Which of 10 films that contain niobium has a surface energy of 2.47 J/m², within 0.09 J/m²? The surface energy is calculated with LDA in the unnamed plane-wave code, one candidate at a time.

For each candidate, the mean nearest-neighbour distance is known from earlier calculations. The table shows these values.

| candidate | crystal structure | film | mean nearest-neighbour distance (Å) |
|---|---|---|---|
| Nb2CN(10-10) | R-3m | 5.4 Å | 2.01 |
| Nb2MoN3(100) | Cmcm | 8.8 Å | 2.10 |
| NaNbO3(11-20) | R3c | 10.8 Å | 1.95 |
| Ta2Nb4C3(110) | C2/m | 11.9 Å | 2.12 |
| NbSiC2(10-10) | P6_3mc | 5.5 Å | 1.87 |
| LiNbO2(11-20) | P6_3/mmc | 7.2 Å | 1.96 |
| TiNbO4(010) | Cmmm | 13.4 Å | 1.92 |
| NbMnGe(10-10) | P-62m | 5.5 Å | 2.48 |
| NbN(11-20) | WC type | 7.3 Å | 2.12 |
| TaNbC2(11-20) | P-6m2 | 5.5 Å | 2.06 |

We rely on a trend seen in films that contain niobium. There, the surface energy is mostly higher when the mean nearest-neighbour distance is larger. The trend applies only to films that contain niobium.

The first candidate is NbN(11-20). Its surface energy comes out at 3.39 J/m².

Since the result is too high, the next choice is NaNbO3(11-20), with a smaller mean nearest-neighbour distance of 1.95 Å. The calculation gives 1.17 J/m².

Drawing a straight line through the last two points gives a mean nearest-neighbour distance near 2.05 Å. TaNbC2(11-20), at 2.06 Å, is the nearest remaining choice. It yields 2.48 J/m².

The result matches the target within the tolerance. The search ends with this crystal after three runs.